We sought the share of Ge replaced by Ti at which the electronic permittivity of GeO2 (P3_221) reaches 3.7, within 0.1, using PBE calculations in VASP. Runs can be carried out only at 0, 33.3, 66.7 and 100 %, with no intermediate settings.

The first run, at 33.3 %, gives 3.2. This is too low, and since a single run does not show which direction to take, a second run was made at 66.7 %, giving 3.3. The value approaches the target but does not yet reach it. Going further, to 100 %, gives 3.7. This value is within the tolerance, so the search ends after three runs.